How the pressure was adjusted to set the maximum zone-centre phonon frequency without LO shift of LuNbSiGeO8 (I-4m2)

For LuNbSiGeO8 (I-4m2), we looked for the pressure at which the maximum zone-centre phonon frequency without LO shift was 1025.9 cm⁻¹, give or take 2.0 cm⁻¹. We ran PBE in VASP at one setting after another. We restricted ourselves to 0, 2, 4 and 8 GPa, because no calculations could be carried out at any other setting.

As a starting point we chose 0 GPa. The result was 1000.8 cm⁻¹.

We had started at one end of the range, and the result there was already too low. Because no setting lay further out on that side, the search could only continue in the other direction. The next run used 4 GPa and returned 1024.5 cm⁻¹. The run at 4 GPa gave 1024.5 cm⁻¹, which met the target. In total we made two runs.